We searched for the strain along [001] under uniaxial stress that brought the density of B4SbAsP2 (Pmm2) to 4.643 g/cm³, to within 0.004 g/cm³, using PBEsol calculations in VASP. Only a fixed set of settings was available for the simulations: -1, 0, +1 and +2 %.

Starting at -1 %, the calculation returned 4.671 g/cm³.

The value so far was too high. Since stretching a crystal usually lowers its density, the next run used 0 %, which gave 4.645 g/cm³.

The value was within the tolerance of the target, which ended the search after two runs.